Finding the thickness of a film with (010) faces that gives VWSi4 (Cmmm) a chosen density of states near the Fermi level

Here is our question. At which thickness of a film with (010) faces does the density of states near the Fermi level of VWSi4 (Cmmm) reach 0.54 states/eV per atom, within 0.02 states/eV per atom? We answer it with r2SCAN calculations in VASP. The crystal structures were relaxed before these calculations. This was done with another method, PBEsol. Keep in mind that only a few settings are available. They are 3.9, 7.8, 11.7 and 15.6 Å.

We begin at 3.9 Å. The first run gives 1.12 states/eV per atom.

The first run sat at one end of the range of settings, and its result came out too high. That leaves settings on one side only. The next run, at 7.8 Å, gives 0.60 states/eV per atom.

The direction was correct, but the step was too small. So we try 11.7 Å. The result is 0.54 states/eV per atom.

This result is within the tolerance. No more runs are needed.